## Locating the biaxial strain in the (001) plane at which Nb6AuPt (Pm-3) attains a given density

The aim of this series is to determine at which biaxial strain in the (001) plane the density of Nb6AuPt (Pm-3) reaches 11.28 g/cm³, within 0.02 g/cm³. Calculations with r2SCAN in VASP 6.6.1 are used to answer this. Only the settings -2.4, -1.6, -0.8 and 0 % are open to calculation in the present work.

The initial run was made at -0.8 % and produced 11.40 g/cm³. Because stretching a crystal usually lowers its density, a value that is too high indicates which side of the range to pursue. The run at 0 % was chosen on that basis and yields 11.27 g/cm³. The result is within the tolerance, so no further runs are required. If the runs are interpolated, 11.28 g/cm³ exactly is expected at approximately -0.062 %.